I want to find the biaxial strain in the (001) plane at which LaAlO3 (cubic perovskite) has a volume per atom of 10.84 Å³, within 0.01 Å³. For this, I run PBEsol calculations in Quantum ESPRESSO 7.5. I can run the calculations only at the following settings: -0.5, 0, +0.5 and +1 %.

Run 1 is at 0 %. It gives 10.69 Å³. So far the value is too low. It is known that stretching a crystal usually gives it more volume. I therefore choose +1 % as the next setting and obtain 10.83 Å³. That meets the target of 10.84 Å³ within the tolerance, and the search ends after two runs.